The question addressed here is at which uniaxial strain along z the width of the top valence band of CdGa2Te4 (I-4) reaches 1.04 eV, within 0.01 eV, and it is answered by PBEsol calculations in the unnamed plane-wave code. Calculations are available only at -3, -2.25, -1.5, -0.75 and 0 %, so the answer can be given only in terms of these settings.

The first run, at −1.5 %, gives 1.09 eV. This is too high, and a single run does not show in which direction the setting should move, so a second run is made at −0.75 %, giving 1.07 eV. The last two runs, joined by a straight line, suggest that the target lies at about +0.38 %. The next run therefore uses 0 %, the nearest setting available, and gives 1.05 eV. With this value inside the tolerance, the search is complete, having taken three runs in total.